Using SevenNet-0 in SevenNet, I searched for the thickness of a film with (001) faces at which Ti2N (I4_1/amd) has a mean nearest-neighbour distance of 2.0138 Å, within 0.0009 Å. Calculations are possible at 4.4, 6.6, 8.8 and 11 Å only, and at no other setting.

At 8.8 Å, the first run gives 2.0259 Å. This is above the target. To learn which way to go, I made a second run at 6.6 Å and obtained 2.0198 Å.

That was the right direction, but not far enough. The next run, at 4.4 Å, gives 2.0138 Å. With this result the search is finished, after three runs in total.